Calculations with GFN1-xTB in tblite are used to determine the share of Ge replaced by Si at which Ge (diamond) has a volume per atom of 22.604 Å³, to within 0.090 Å³. No settings other than 0, 12.5, 62.5 and 75 % were considered in the runs.

The search opens with a run at 12.5 %, which gives 24.009 Å³.

The value lies above the target. Since one run alone cannot show the direction, we try 0 % next and obtain 24.434 Å³.

A linear estimate from the last two results places the target near 54 %. We therefore run at 62.5 %, the closest available setting, and obtain 22.839 Å³.

The last two runs, joined by a straight line, point to roughly 72 %. At 75 %, the closest setting available, the value is 22.561 Å³.

That result is close enough to the target, so no further runs are needed. In total the search took four runs.